Using LAK in VASP, I calculate the electron affinity of 13 films that contain sulfur one at a time until one gives 3.09 eV within 0.07 eV. The crystal structures had been relaxed with r2SCAN before these calculations.

I list below the band gap of each candidate, as known from earlier calculations.

| candidate | crystal structure | film | band gap (eV) |
|---|---|---|---|
| Zn2BeS3(11-20) | P3m1 | 3.7 Å | 4.0 |
| Na3SbS4(001) | I-43m | 17.8 Å | 2.8 |
| Ag3PS4(100) | Pmn2_1 | 7.5 Å | 2.6 |
| HfSnS4(110) | Imma | 10.3 Å | 1.6 |
| KSbS2(001) | C2/c | 14.6 Å | 1.7 |
| Cd2TeS(11-20) | R3m | 8.7 Å | 1.9 |
| PbSbS2Br(100) | C2/m | 20.5 Å | 1.1 |
| HgPbS2(11-20) | R3m | 4.1 Å | 2.3 |
| ZnHgSeS(11-20) | P3m1 | 8.1 Å | 1.9 |
| ZnHgS2(11-20) | R3m | 7.9 Å | 1.9 |
| Ga2SeS(100) | Pmn2_1 | 9.3 Å | 1.5 |
| CdHgSeS(11-20) | P3m1 | 8.5 Å | 1.7 |
| Na2S(111) | antifluorite | 11.3 Å | 3.0 |

For films that contain sulfur, a larger band gap has mostly gone with a smaller electron affinity in earlier results, and this guided my choice. For HfSnS4(110), the first candidate, I get 4.93 eV. Too high, so next comes Na2S(111) with a larger band gap of 3.0 eV, giving 1.30 eV. The last two results, joined by a straight line, suggest a band gap of about 2.3 eV. I take HgPbS2(11-20) (2.3 eV) as the nearest candidate left and get 3.09 eV. This is the crystal I was looking for.